We want to find the biaxial strain in the (0001) plane at which the minimum optical phonon frequency of LiAlO2 (R-3m) comes to 270 cm⁻¹, to within 2 cm⁻¹, using PBEsol calculations in VASP. The setup allows runs at -2.4, -1.2, 0, +1.2 and +2.4 % only, and nothing in between.

Our first calculation was done at +2.4 %. It gives 233 cm⁻¹.

The first run already used the setting at the end of the range, and its value came out too low. Only settings on one side remain, so the next run used 0 %, which gave 256 cm⁻¹.

Drawing a straight line through the last two results puts the target at roughly −1.5 %. The next run was therefore at −1.2 %, the nearest available setting, and gives 269 cm⁻¹.

That result falls inside the tolerance, and the search ends after three runs.